## Finding the biaxial strain in its plane that gives a target film height for Hf2TiS6 (single layer)

For Hf2TiS6 (single layer), I searched for the biaxial strain in its plane that gives a film height of 2.93 Å within 0.01 Å, using PBEsol in GPAW 26.7.0. The setting can only take the values -1.5, -0.75, 0, +0.75 and +1.5 %.

Starting at 0 % gives 2.95 Å. Too high. With a single point the direction is unknown, so a second run at −0.75 %: 2.98 Å. Fitting a line through the last two results puts the target near +0.50 %. I ran the nearest setting, +0.75 %: 2.93 Å. That is within the tolerance of the target, so the search stops here after three runs.